## A crystal with a set electron–phonon coupling constant among crystals of space group Immm that contain silicon

Goal: find among 8 crystals of space group Immm that contain silicon one with an electron–phonon coupling constant of 0.178 within 0.002. Candidates are calculated one after another using PBEsol in the unnamed code.

Known Drude plasma energies from earlier calculations, listed by candidate:

| candidate | Drude plasma energy (eV) |
|---|---|
| Lu2AlSi2 | 4.369 |
| Nb2CoSi2 | 3.565 |
| Nb2PtSi2 | 3.546 |
| Nb2NiSi2 | 2.705 |
| Nb2CuSi2 | 4.124 |
| Hf2AlSi2 | 4.365 |
| Sc2AlSi2 | 4.215 |
| Zr2AlSi2 | 4.182 |

The search relies on earlier results for crystals of space group Immm that contain silicon. In these, the electron–phonon coupling constant is mostly larger where the Drude plasma energy is higher.

First: Nb2CuSi2. Result: 0.354.

The value is too high, so the search moves to a lower Drude plasma energy. Nb2NiSi2 has 2.705 eV, and its result is 0.179.

The target was 0.178. This crystal meets it. No further candidates are needed.